### Which of the elemental crystals has the wanted elastic constant C33

One of 12 elemental crystals is to be found whose elastic constant C33 is 712.5 GPa, to within 20.0 GPa. PBEsol calculations in CP2K treat one candidate at a time.

Table: volume per atom for each candidate, from earlier calculations.

\begin{tabular}{lrr}
\hline
candidate & structure & volume per atom (Å³) \\
\hline
Sc & hcp & 23.68 \\
Hf & P6/mmm & 21.67 \\
Re & hcp & 14.55 \\
Sb & R-3m & 31.37 \\
Ti & P6/mmm & 16.62 \\
In & I4/mmm & 26.01 \\
Ti & hcp & 16.78 \\
Ta & P6/mmm & 18.06 \\
Zr & P6/mmm & 22.64 \\
Al & P6\_3/mmc & 16.49 \\
In & P6/mmm & 26.57 \\
Si & I4/mmm & 21.42 \\
\hline
\end{tabular}

The choice uses a trend from earlier results for elemental crystals: where the volume per atom is larger, the elastic constant C33 is mostly lower. For Sc, the first candidate, the elastic constant C33 is 104.9 GPa. To raise the result, the next crystal has a smaller volume per atom: Re, 14.55 Å³, giving 719.8 GPa. The search is over: this is the crystal sought. Total: two runs.